Finding the right biaxial strain in the (100) plane for the band gap of MgSiN2 (Pna2_1)

The question was at which biaxial strain in the (100) plane the band gap of MgSiN2 (Pna2_1) reaches 5.619 eV, to within 0.010 eV. I've tried to answer it with HSE06@PBE calculations in GPAW. The structures had already been relaxed with PBEsol before any of these calculations. We can run at -3, -2, -1 and 0 %, but not at anything in between or beyond those.

Starting at 0 %, I obtained 5.507 eV. The first run used a setting at one end of the range, and its result was too low. That leaves only the settings on one side, so I tried -2 % next, which gave 5.702 eV. Fitting a straight line to the last two runs points to about -1.1 %. The run at -1 %, as close to that as the settings allow, gave 5.612 eV. That falls within the tolerance, so no further runs were needed.